# Biaxial strain in the (010) plane needed for a chosen density in ScInCu2O4 (C2/m)

Question: at which biaxial strain in the (010) plane does the density of ScInCu2O4 (C2/m) reach 5.710 g/cm³, within 0.010 g/cm³? We answer this with PBEsol calculations in GPAW 26.7.0. Runs can be done at -4.5, -3, -1.5 and 0 % and nowhere else. Any answer has to come from one of these settings.

Run 1 is at 0 % and gives 5.534 g/cm³. The search stands at a value that is too low. It is known that stretching a crystal usually lowers its density. Following that, the next setting is −3 %. It gives 5.703 g/cm³. That is close enough to 5.710 g/cm³. We stop after two runs.